This search goes through 12 crystals that contain indium, calculating the mean nearest-neighbour distance of each in turn with PET-OMat-S in UPET 0.3.1, until one reaches 2.87 Å within 0.03 Å. Each candidate's mean atomic mass is known in advance and listed below.

| candidate | structure | mean atomic mass (u) |
|---|---|---|
| AlInAsP | Pm | 61.92 |
| GaIn2SbAsP | Pm | 87.84 |
| AlGa4In3P8 | Pm | 56.13 |
| LaInPd2 | P6_3/mmc | 116.64 |
| GaInAs2 | R3m | 83.60 |
| ZnIn2S4 | spinel | 60.47 |
| AlGaIn2N4 | P-42m | 47.80 |
| Cs2InAuCl6 | Pmn2_1 | 79.03 |
| Lu2GaInO6 | P-6m2 | 63.05 |
| In2BAsP2 | I-4m2 | 62.89 |
| ScInCu2O4 | P-3m1 | 43.86 |
| Ga6InSb4As3 | R3m | 88.93 |

Guiding the choice is a trend from earlier results for crystals that contain indium: those with a higher mean atomic mass mostly have a larger mean nearest-neighbour distance. With GaIn2SbAsP as the starting point, the result is 2.58 Å. Too low. Turning to a higher mean atomic mass, the next candidate is LaInPd2 (116.64 u), which gives 2.88 Å. This crystal is the one sought, matching 2.87 Å. The search ends after two runs.